## Tuning the product of resistivity and mean free path of TiC (rock salt) by biaxial strain in the (001) plane

Calculations (PBEsol, Quantum ESPRESSO) are used to find at which biaxial strain in the (001) plane the product of resistivity and mean free path of TiC (rock salt) equals 23.83 ×10⁻¹⁶ Ω m², to within 0.05 ×10⁻¹⁶ Ω m². Calculations can be carried out at -1.6, -0.8, 0, +0.8 and +1.6 % and at no other settings.

Run 1, at -0.8 %: 22.96 ×10⁻¹⁶ Ω m².
Too low, but one run does not show which way to go. At +0.8 %, 23.53 ×10⁻¹⁶ Ω m² is obtained.
The linear estimate is about +1.64 %. Nearest setting: +1.6 %. Result: 23.82 ×10⁻¹⁶ Ω m².
This meets the target of 23.83 ×10⁻¹⁶ Ω m² within the tolerance. No further runs were made.